## Solving for thickness of a film with (110) faces at a prescribed band gap of RbBr (rock salt)

For RbBr (rock salt), which thickness of a film with (110) faces gives a band gap of 4.14 eV within 0.02 eV? Calculations with PBEsol in VASP decide. Restriction: the setting is limited to 4.8, 9.7, 14.5 and 19.4 Å.

First result, at 9.7 Å, is 3.83 eV. The value is too low. One run does not give the direction, so a second run follows at 19.4 Å: 3.78 eV. Away from the target, so the direction is reversed. Run at 4.8 Å: 4.13 eV. This is close enough to the target, and the search ends here after three runs.